The question addressed here is what biaxial strain in the (0001) plane gives AlGa3As3P (R3m) a density of 4.379 g/cm³, allowing a deviation of 0.009 g/cm³. It is answered by calculations with GFN1-xTB in tblite 0.8.0. Runs can be carried out at -1, 0, +1 and +2 % and at no other settings.

The value obtained at 0 %, the starting point, is 4.440 g/cm³. So far the value is too high. It is known that stretching a crystal usually lowers its density. The search therefore continues with +2 %, and the result is 4.316 g/cm³. A straight line through the last two runs reaches the target at about +1.0 %. The nearest available setting, +1 %, gives 4.377 g/cm³. This value meets the target within the tolerance, and the search is therefore complete.